At which share of O replaced by S does Li4GeO4 (Cmcm) reach a volume per atom of 14.480 Å³, within 0.500 Å³? We determine this by PBE calculations with VASP. The runs can only be carried out at the following settings: 0, 12.5, 50, 75 and 100 %.

The starting point is 0 %, with a result of 9.866 Å³. The first run used a setting at one end of the available range, and its result came out too low. Only settings on one side are left to try, so the next run uses 12.5 %. It gives 10.915 Å³. The last two runs, joined by a straight line, point to roughly 55 %. At 50 %, the nearest setting available, the result is 14.299 Å³. The target is reached within the tolerance after three runs, and the search is complete.